**Finding a crystal with a chosen volume per atom among crystals that contain tin**

The question is which of 11 crystals that contain tin has a volume per atom of 10.8 Å³, within 0.7 Å³. The volume per atom is calculated with WC in SIESTA 5.4.2, one candidate at a time. For each candidate the mean atomic mass is already available:

```
candidate,mean atomic mass (u)
SiGe6Sn (R3m),72.82
SrSn2Pb (P4/mmm),133.06
ZnAu2SnO4 (P-3m1),80.25
CaSn (Cmcm),79.39
SnSiO4 (I4_1/amd),35.13
GeSn (zinc blende),95.67
MgSnO3 (R-3),38.20
SnO2 (fluorite),50.24
ZnAg2SnS4 (Aem2),66.01
Mg2Ge5SnO8 (Pm),41.15
SnSbF (P-6m2),86.49
```

Among crystals that contain tin, a higher mean atomic mass has mostly gone together with a larger volume per atom in earlier results, and we can use that to pick candidates.

Starting with SrSn2Pb, the result is 29.1 Å³.

Too high. A lower mean atomic mass should help, so ZnAg2SnS4 is next, with a mean atomic mass of 66.01 u, and it gives 22.8 Å³.

The result is above the target, so I moved to a crystal with a lower mean atomic mass, namely SnSiO4 (35.13 u). That gives 10.9 Å³.

So this crystal is the one, found after three runs.